In search of the right biaxial strain in the (001) plane: the in-plane stress of La2CoAuSb4 (P-4m2)

At which biaxial strain in the (001) plane does the in-plane stress of La2CoAuSb4 (P-4m2) come to -0.74 GPa, within 0.20 GPa? I tried to answer this with LDA calculations in VASP. Only the following settings could be computed: -1.5, -0.75, +0.75 and +1.5 %.

I started at +1.5 % and got 1.30 GPa. So far the value was too high. It is well established that more stretching needs more tensile stress, so the next setting to try was -0.75 %, and it gave -0.83 GPa. This is within the tolerance, so the search is over. Between the runs, an interpolation puts the exact value of -0.74 GPa at roughly -0.655 %.